Among 16 crystals that contain cadmium, we looked for a formation energy of -1.311 eV/atom, within 0.090 eV/atom. The formation energy was computed with MACE-MPA-0 in MACE for one candidate at a time.

Earlier calculations give the volume per atom of every candidate. These values are listed below.

| candidate | volume per atom (Å³) |
|---|---|
| CdHg3Te2Se2 (Cmm2) | 33.893 |
| ZnAl4CdO8 (C2/m) | 10.387 |
| Mg3Zn2Cd3O8 (Pmm2) | 11.321 |
| MgCd4Te5 (Imm2) | 36.391 |
| Sc3ZnGaCdO8 (R3m) | 12.458 |
| NaCdHBr2 (Pmmm) | 22.969 |
| CdPb2TeSe2 (Imm2) | 29.830 |
| Zn2CdCuO4 (P3m1) | 13.277 |
| GaIn3Cd2O8 (R-3m) | 13.789 |
| CdSnO2 (I4mm) | 18.796 |
| CaZnCd2O4 (Amm2) | 15.989 |
| MgZnCdHgSe4 (Pm) | 27.882 |
| Mg4CdTe5 (R3m) | 34.786 |
| Cd3P2 (P4_2/nmc) | 24.609 |
| Zn5Cd3S8 (Cm) | 22.324 |
| MgZnCd2O4 (Pmmm) | 12.030 |

We guided the choice by a trend seen in earlier results for crystals that contain cadmium. Those with a larger volume per atom mostly show a higher formation energy.

For GaIn3Cd2O8, the first candidate, the formation energy is -1.642 eV/atom. The result falls short of the target. CdSnO2, with its larger volume per atom of 18.796 Å³, gives -1.288 eV/atom. Its value matches -1.311 eV/atom within the tolerance, so this crystal is the one we looked for.